Matching a target density among crystals of space group Cmmm that contain manganese

This search uses PBE in GPAW to calculate the density of 12 crystals of space group Cmmm that contain manganese, one at a time, until one comes to 13.221 g/cm³ within 0.200 g/cm³.

Here is the mean atomic mass of every candidate, which is known beforehand.

\begin{tabular}{lr}
\hline
candidate & mean atomic mass (u) \\
\hline
NbMn & 74 \\
MnFe2Co3 & 57 \\
MnFe2 & 56 \\
Mn2Co2N & 48 \\
MgMnF4 & 26 \\
MnMo & 75 \\
MnCoCl2F2 & 37 \\
MnFe4Co3 & 57 \\
Ti3Mn & 50 \\
MnPbO4 & 54 \\
MnSnO4 & 40 \\
TaMn & 118 \\
\hline
\end{tabular}

In earlier results for crystals of space group Cmmm that contain manganese, a higher density mostly came with a higher mean atomic mass, so the mean atomic mass serves as a guide.

The first candidate is MnFe2, with a density of 8.141 g/cm³. The result is below the target. Moving to a higher mean atomic mass, we try TaMn (118 u), which gives 13.278 g/cm³. This is the crystal we were looking for, found after two runs.